**Search over number of layers for a prescribed band gap in WSeS (P-3m1)**

Target: a band gap of 0.98 eV (tolerance 0.08 eV) for WSeS (P-3m1), adjusted through the number of layers. Method: vdW-DF-cx, VASP. The structures used in these calculations had previously been relaxed with PBE+D3(BJ). Calculations are available only at 1, 2, 3 and 5 layers.

Starting at 1 layer, the calculation gives 1.79 eV. A value that is too high at the very end of the range leaves only the settings on one side to be tried, and the search accordingly moved to 3 layers, where the result was 0.78 eV. Since the results at 1 layer and 3 layers bracket the target, 2 layers was chosen next. It gives 1.03 eV. This meets the target within the tolerance, so the search terminates.